### Tuning the uniaxial stress of FeCo2Ni (P4/mmm) by strain along [100] under uniaxial stress

At what strain along [100] under uniaxial stress would the uniaxial stress of FeCo2Ni (P4/mmm) reach 1.56 GPa, within 0.40 GPa? Calculations with LDA in VASP were used to find out. Only a fixed set of settings was available for the simulations: -2, -1, +1 and +2 %.

The first run, at −2 %, gave −3.57 GPa. The value so far was too low. Since more stretching needs more tensile stress, the next run used +1 %, which gave 1.80 GPa. The value was within the tolerance of the target, which ended the search after two runs.